## Search over the biaxial strain in the (0001) plane for a target mean nearest-neighbour distance in Sn3TeSe5 (R3)

Calculations with rVV10 (unnamed code) are used to find the biaxial strain in the (0001) plane that brings the mean nearest-neighbour distance of Sn3TeSe5 (R3) to 2.7949 Å, within 0.0010 Å. Calculations are available only at the following settings: -1.5, -0.75, 0, +0.75 and +1.5 %.

The search starts at 0 %, giving 2.8032 Å.

The current value is too high. Since stretching a crystal usually moves its atoms apart, the next run uses −0.75 % and gives 2.7955 Å. This meets the target of 2.7949 Å within tolerance, and the search stops.